# Matching a target density in Al2Ga3InAs6 (P3m1) through the biaxial strain in the (11-20) plane

At what biaxial strain in the (11-20) plane does Al2Ga3InAs6 (P3m1) get a density of 4.870 g/cm³, within 0.006 g/cm³? Calculations with PET-OMAD-S in UPET answer that. The available runs are at -1, -0.5, 0, +0.5 and +1 %, and computing at any other setting was not possible.

A first run at 0 % yields 4.838 g/cm³.

The value so far is too low. Since stretching a crystal usually lowers its density, the next setting to try is -0.5 %, which gave 4.870 g/cm³. That matches 4.870 g/cm³ within tolerance, so the search is done.